Finding a target maximum zone-centre phonon frequency without LO shift among crystals that contain indium

To find which of 14 crystals that contain indium reaches a maximum zone-centre phonon frequency without LO shift of 155.0 cm⁻¹ within 20.0 cm⁻¹, the maximum zone-centre phonon frequency without LO shift is calculated for one candidate after another with SevenNet-0 in SevenNet.

The bulk modulus of each candidate is known from previous calculations:

```
candidate             bulk modulus (GPa)
Sr2InPO6 (Fm-3m)                  155.94
In8As5P3 (Pm)                      46.68
ScAlIn2N4 (P3m1)                  138.32
In2CO (P3m1)                      108.66
In2CuAg4Pd (Pmm2)                  95.63
InAuO3 (C2/c)                      67.61
AlIn5Sb6 (Cm)                      39.18
LiInO (C2/m)                       52.10
AlGaInN3 (I4mm)                   165.41
InNi2Sb (Pmn2_1)                  107.07
KInPd (half-Heusler)               31.27
AlInO3 (R3)                       144.81
K2In2TeSO2 (Pmm2)                  31.03
GaInBi2O6 (P-6m2)                 138.73
```

The choice follows a trend seen in earlier results for crystals that contain indium: where the bulk modulus is higher, the maximum zone-centre phonon frequency without LO shift is mostly higher.

The first candidate is InNi2Sb, with a calculated maximum zone-centre phonon frequency without LO shift of 207.0 cm⁻¹. The result exceeds the target. Next is a crystal with a lower bulk modulus, In2CuAg4Pd (95.63 GPa), which gives 155.7 cm⁻¹. It matches the target of 155.0 cm⁻¹. Search complete after two runs.